Among 11 crystals of space group C2, we want one with a bulk modulus of 222 GPa, accepting a deviation of up to 9 GPa. The candidates are run one by one with rigid-ion Morse in LAMMPS.

Below are the values of mean nearest-neighbour distance for all candidates, as obtained in earlier calculations.

\begin{tabular}{lr}
\hline
candidate & mean nearest-neighbour distance (Å) \\
\hline
ZrSi2GeO8 & 1.6442 \\
Zr6SiGeO16 & 1.9233 \\
Si3SnO8 & 1.6211 \\
TiGe4SnO12 & 1.7373 \\
SiO2 & 1.5970 \\
Zr6TiGeO16 & 1.9646 \\
Si2SnO6 & 1.6262 \\
Mg3ZnGe4O12 & 1.7774 \\
MgZn3Ge4O12 & 1.7644 \\
Si3GeO8 & 1.6061 \\
ZnSi2SnO7 & 1.6782 \\
\hline
\end{tabular}

A useful guide comes from earlier results for crystals of space group C2: where the mean nearest-neighbour distance is larger, the bulk modulus is mostly higher as well.

The search begins with ZrSi2GeO8, with a bulk modulus of 3 GPa. The result is below the target, which points to a crystal with a larger mean nearest-neighbour distance. Next is Zr6TiGeO16 (1.9646 Å), giving 225 GPa. With this value inside the tolerance, the search is complete and this crystal is the answer.